Hunting for a particular basal-plane lattice thermal conductivity at 300 K among crystals that contain antimony

Calculations with PET-MAD-S 1.6 in UPET, made one candidate at a time, are used to find which of 12 crystals that contain antimony reaches a basal-plane lattice thermal conductivity at 300 K of 35.48 W/(m K), within 2.00 W/(m K).

Previous calculations supply the Debye temperature of all the candidates, gathered in the table below.

```
candidate    structure  elastic Debye temperature (K)
Al3Ga3Sb5As       P3m1                            276
B5SbAsP3           R3m                            757
Cs2Mg2SbP         P4mm                            208
Al5Sb3P2           R3m                            335
Al2SbAs           P3m1                            317
Cu2AgSbSe4       I-42m                            190
Al4GaSb5           I-4                            262
GaB2SbAs2         P3m1                            441
In5Sb3P2           R3m                            216
Al7Sb2As4P         R3m                            355
GaIn5Sb6          P3m1                            198
Ga5Sb3P2           R3m                            294
```

Earlier results for crystals that contain antimony show that those with a higher Debye temperature mostly have a higher basal-plane lattice thermal conductivity at 300 K as well, which helps to guide the choice. The first candidate is GaIn5Sb6, with a basal-plane lattice thermal conductivity at 300 K of 10.13 W/(m K). The last result is too low. Going to a higher Debye temperature means Al3Ga3Sb5As, with 276 K, and its result is 29.13 W/(m K). A straight line through the last two results puts the target at a Debye temperature of about 302 K. The nearest of the remaining candidates is Ga5Sb3P2, at 294 K, and it gives 19.38 W/(m K). The result for Ga5Sb3P2 is further from the target than before, against the rule of thumb, which means the Debye temperature does not tell the whole story. The search goes on regardless. To bring the value up, the next choice has a higher Debye temperature: Al7Sb2As4P, at 355 K, giving 36.20 W/(m K). With that result, the search has found its crystal, after four runs.